How I found the biaxial strain in the (10-10) plane for a chosen density in Ti2C (R-3m)

I searched for the biaxial strain in the (10-10) plane at which the density of Ti2C (R-3m) comes to 4.52 g/cm³, with a tolerance of 0.01 g/cm³, running PBE in SIESTA. For this I'm restricted to runs at -1.5, -1, -0.5 and 0 %.

I started at 0 % and got 4.48 g/cm³. So far the value is too low. We know that stretching a crystal usually lowers its density, so the next setting I tried was −0.5 %. It gave 4.52 g/cm³. That is within the tolerance, so I stopped there.